NbWTe4 (single layer): film height as controlled by biaxial strain in its plane

Using PBE in the unnamed code, the biaxial strain in its plane was adjusted from run to run to bring the film height of NbWTe4 (single layer) to 3.737 Å, within 0.009 Å. The available settings are limited to 0, +1, +2 and +3 %.

Run 1 is at +2 % and gives 3.753 Å. The value is above the target. With only one point the direction is unclear, so 0 % is tried next, giving 3.834 Å.

Reversing direction, the next calculation is at +3 %. It gives 3.710 Å. The search ends without a match. The target of 3.737 Å lies between the results for +2 % and +3 %, which are neighbours among the available settings, yet both are outside the tolerance. +2 % comes closest with 3.753 Å. Interpolating linearly gives roughly +2.4 %.